The question is: what pressure brings the lattice parameter c of GeO2 (P3_221) to 5.671 Å, to within 0.005 Å? The calculations use PET-OMat-S in UPET. For this question, the set of allowed settings is fixed: 0, 1.5, 3 and 4.5 GPa.

The first setting tried is 0 GPa, which gives 5.772 Å.

The next run uses 1.5 GPa and gives 5.732 Å. This choice follows from two facts: the value so far is too high, and pressure usually shortens the lattice parameters.

The result moved toward the target but did not reach it. So we go further, to 4.5 GPa, and get 5.673 Å.

The value is close enough to the target of 5.671 Å, so no further run is needed.